Selecting one of the crystals of three elements by its Debye temperature

Which of 11 crystals of three elements has a Debye temperature of 334.1 K, within 10.0 K? We calculate the Debye temperature with PET-OMAD-S in UPET, one candidate at a time. Each candidate has a known mean atomic mass, as follows:

<table>
<tr><th>candidate</th><th>structure</th><th>mean atomic mass (u)</th></tr>
<tr><td>Sc2AlN3</td><td>P-3m1</td><td>26</td></tr>
<tr><td>SrAuSb</td><td>P6_3/mmc</td><td>135</td></tr>
<tr><td>Ag3BrCl2</td><td>I4/mmm</td><td>79</td></tr>
<tr><td>In2B3As5</td><td>Imm2</td><td>64</td></tr>
<tr><td>Pd2SiGe</td><td>P2_1/c</td><td>78</td></tr>
<tr><td>CsCaF3</td><td>cubic perovskite</td><td>46</td></tr>
<tr><td>Al3GaSb4</td><td>I-42m</td><td>80</td></tr>
<tr><td>Zr2GaSb</td><td>Amm2</td><td>93</td></tr>
<tr><td>Ba2HgH6</td><td>I4/mmm</td><td>53</td></tr>
<tr><td>NbW2Si6</td><td>Fmmm</td><td>70</td></tr>
<tr><td>Pt2SiSn</td><td>Pmn2_1</td><td>134</td></tr>
</table>

Among crystals of three elements, earlier results link mean atomic mass and Debye temperature: those with a higher mean atomic mass mostly have a lower Debye temperature. This helps us pick.

We start with Al3GaSb4. The result is 270.0 K. Too low. We move to a lower mean atomic mass and pick In2B3As5, whose mean atomic mass is 64 u. This gives 371.8 K. A straight line through the last two results reaches the target at a mean atomic mass near 70 u. The closest candidate still left is NbW2Si6 (70 u), which gives 574.0 K. For NbW2Si6, the value moved the wrong way. The mean atomic mass alone does not decide the result. We continue. Since the result is too high, we choose a crystal with a higher mean atomic mass. This is Ag3BrCl2, at 79 u. Its result is 142.9 K. From a straight line through the two most recent points, a mean atomic mass of about 75 u is expected to meet the target. Among those left, Pd2SiGe (78 u) is nearest, and its result is 329.0 K. The target of 334.1 K is met by Pd2SiGe, with 329.0 K.